## Adjusting the biaxial strain in the (0001) plane to reach a set strain normal to the plane in ScAlInN3 (P3m1)

To establish the biaxial strain in the (0001) plane that gives ScAlInN3 (P3m1) a strain normal to the plane of −0.22 % (tolerance 0.05 %), a series of PBEsol calculations was performed with VASP. Runs are available at -1, -0.5, +0.5 and +1 % and at no other settings.

The search started at −1 %, where the value obtained was 0.45 %. The next setting, −0.5 %, was selected on physical grounds: the value so far was too high, and a crystal that is stretched in a plane usually gets thinner across it. This run gave 0.23 %. A linear estimate based on the last two runs places the target near +0.52 %. We therefore calculated at +0.5 %, the closest available setting, and obtained −0.23 %. With this value inside the tolerance, the search was concluded.